Searching crystals that contain tin for a chosen Young's modulus

Among 10 crystals that contain tin, we search for one with a Young's modulus of 95.5 GPa, within 5.0 GPa, calculating each candidate in turn with SevenNet-l3i5 in SevenNet. From earlier calculations, the volume per atom of each candidate is known. The values are as follows.

| candidate | volume per atom (Å³) |
|---|---|
| Si4GeSnO12 (C2) | 14.2 |
| Sn5SeS4 (C2/m) | 25.5 |
| GeSn2N4 (I-42d) | 13.0 |
| Ba3Ru2SnO9 (Cmmm) | 13.9 |
| CuAgAu2Sn4 (P2/m) | 22.7 |
| Hf2Si4SnPbO16 (Imm2) | 10.4 |
| Mn6GeSn (P4/mmm) | 13.5 |
| Sn3N4 (P31c) | 17.5 |
| CoRu5Sn6 (C2/m) | 19.4 |
| V6InSn (Pm-3) | 15.5 |

Earlier results for crystals that contain tin show that those with a larger volume per atom mostly have a lower Young's modulus. This trend guides the choice of candidates.

1. We begin with CuAgAu2Sn4, which gives 44.5 GPa.
2. Since the value lies below the target, we choose Sn3N4 for its smaller volume per atom, 17.5 Å³. Its result is 111.3 GPa.
3. A straight line through the last two results puts the target at a volume per atom of about 18.7 Å³. Of the remaining candidates, CoRu5Sn6 comes nearest with 19.4 Å³, and it gives 93.3 GPa.

With that, the search finds its crystal and ends.